### Finding a crystal with a chosen Debye temperature among crystals of space group Cmmm

We have 10 crystals of space group Cmmm, and we want to find one with a Debye temperature of 499.00 K, within 10.00 K. The Debye temperature is calculated with PET-OMat-S in UPET 0.3.1, one candidate at a time.

Before we begin, it helps to look at the volume per atom of each candidate. The values come from earlier calculations and are shown below.

| candidate | volume per atom (Å³) |
|---|---|
| Cd2Co2N | 13.91 |
| Al4NiCuIr2 | 13.22 |
| NbRuO4 | 11.55 |
| Mn2Fe2N | 10.35 |
| CdCo6Hg2Si3 | 12.99 |
| TaW | 17.07 |
| MnPd7 | 15.16 |
| CuAg2Rh | 15.38 |
| Hf2TiVN4 | 10.65 |
| VWSi4 | 13.34 |

Let us use what is already known about crystals of space group Cmmm. For these crystals, earlier results show that a larger volume per atom mostly comes with a lower Debye temperature, and this helps us decide which candidate to try. The first candidate is CuAg2Rh. Its Debye temperature comes out as 271.61 K. Too low. So the next pick has a smaller volume per atom. NbRuO4, with 11.55 Å³, gives 525.60 K. Since the value exceeds the target, the next candidate should have a larger volume per atom. The calculation for CdCo6Hg2Si3, whose volume per atom is 12.99 Å³, gives 366.43 K. The search has now run its course without finding the crystal it was looking for. Based on the results and the rule we followed, the volume per atom of that crystal should lie between 11.55 Å³ and 12.99 Å³. The remaining candidates all lie outside this range. For reference, the closest result was that of NbRuO4, at 525.60 K.